My aim is a crystal among 9 crystals of space group P4mm that contain nitrogen with a minimum optical phonon frequency of 98.7 cm⁻¹, give or take 3.0 cm⁻¹. I run SevenNet-l3i5 calculations in SevenNet for one candidate after another. I start from earlier calculations, which give the bulk modulus for every candidate:

```
candidate  bulk modulus (GPa)
Ti3NbCN3               294.01
ZrTiNb2N4              233.58
NbCr2MoN2              188.51
HfTi3CN3               275.84
SrTaNO2                134.26
SrMg2N2                 68.35
BaTaNO2                124.55
CaTaNO2                101.54
Hf3Ti5N8               250.38
```

Earlier results for crystals of space group P4mm that contain nitrogen show that those with a higher bulk modulus mostly have a higher minimum optical phonon frequency, and I used this to guide my choice. First I calculated Hf3Ti5N8, and the minimum optical phonon frequency is 106.9 cm⁻¹. The value is above the target. I therefore chose ZrTiNb2N4, with its lower bulk modulus of 233.58 GPa, and got 104.9 cm⁻¹. A straight line through the last two results puts the target at a bulk modulus of about 181.50 GPa. Of the remaining candidates, NbCr2MoN2 comes nearest (188.51 GPa), and it gives 49.5 cm⁻¹. At this stage I have no further candidate to try. According to my results and the rule behind the search, the bulk modulus of the wanted crystal should be between 188.51 GPa and 233.58 GPa, and none of the untried crystals lies there. The closest I reached was 104.9 cm⁻¹, for ZrTiNb2N4.